A beginner's guide to choosing among crystals of space group Pm that contain phosphorus by volume per atom

Here we search 11 crystals of space group Pm that contain phosphorus for one with a volume per atom of 22.14 Å³, with a tolerance of 0.50 Å³. Each step is a PBEsol calculation in Quantum ESPRESSO for a single candidate. We already have the mean atomic mass for all the candidates, as listed here.

```
candidate     mean atomic mass (u)
AlGaIn2As2P2                    67
Ga5InAs3P3                      65
Ga4As3P                         67
AlGa3Sb3P                       79
NaLaZn2Cd2P4                    64
Cu3PS4                          44
In4PN3                          67
Al2Ga2AsP3                      45
B4PN3                           15
Ga4PN3                          44
Al4PN3                          23
```

When we look at earlier results for crystals of space group Pm that contain phosphorus, a higher mean atomic mass tends to go with a larger volume per atom. That gives us a sensible way to choose.

First up is Al4PN3, for which we obtain 12.50 Å³. Too low. The next candidate should have a higher mean atomic mass, so we take NaLaZn2Cd2P4, at 64 u, and get 20.84 Å³. Since the value falls short, we look for a higher mean atomic mass. AlGaIn2As2P2 has 67 u, and its result is 23.96 Å³. Too high. The next candidate should have a lower mean atomic mass, so we take Ga5InAs3P3, at 65 u, and get 22.19 Å³. This lies within the tolerance, so the search ends with this crystal.